**Finding the share of P replaced by Sb that gives AlGaAsP (R3m) a prescribed lattice parameter a**

The question to be answered is at which share of P replaced by Sb the lattice parameter a of AlGaAsP (R3m) reaches 6.808 Å, within 0.020 Å. It is answered by calculations with PET-OMAD-S in UPET. Only a limited set of settings is available for the calculations, namely 0, 33.3, 66.7 and 100 %.

The search is begun at 33.3 %, where 6.936 Å is found.

This is too high, and from a single run the direction of the next step cannot be known. A second run is therefore made at 66.7 %, giving 7.070 Å.

A straight line through the last two runs reaches the target at about 1 %. The nearest available setting is 0 %, which gives 6.812 Å.

The result agrees with the target within the tolerance, so the search is stopped after three runs.